**Screening crystals that contain arsenic for a target Drude plasma energy**

The target is a Drude plasma energy of 4.51 eV, within 0.20 eV. There are 12 crystals that contain arsenic to choose from. Each is calculated in turn with r2SCAN in the unnamed code. Earlier calculations give the Fermi velocity of each candidate. The table lists these values.

| candidate | structure | mean Fermi velocity (×10⁵ m/s) |
|---|---|---|
| Sc2AsO | R-3m | 4.55 |
| Mo2AsP | P-6m2 | 5.87 |
| Nb2AsP | P-6m2 | 3.43 |
| SnAs | I4mm | 14.00 |
| Al2AsP | R-3m | 6.89 |
| NbAs | NiAs type | 2.64 |
| Sc2AsSe | R-3m | 5.64 |
| AsTe2 | CdI2 type | 9.88 |
| AlWAsC | P3m1 | 6.38 |
| TaAs2 | I4/mmm | 9.30 |
| Sc2AsS | R-3m | 6.31 |
| Ti2AsC | R-3m | 3.57 |

For crystals that contain arsenic, earlier results link the Fermi velocity and the Drude plasma energy. A higher Fermi velocity mostly means a higher Drude plasma energy. The choice of candidates follows this rule.

Al2AsP is the first candidate. It gives 5.01 eV. Too high. A crystal with a lower Fermi velocity is next. Sc2AsS has 6.31 ×10⁵ m/s and gives 4.96 eV. The result is above the target. The next choice is Sc2AsSe, with a lower Fermi velocity of 5.64 ×10⁵ m/s. It gives 4.57 eV. This matches the target of 4.51 eV. The search stops with this crystal.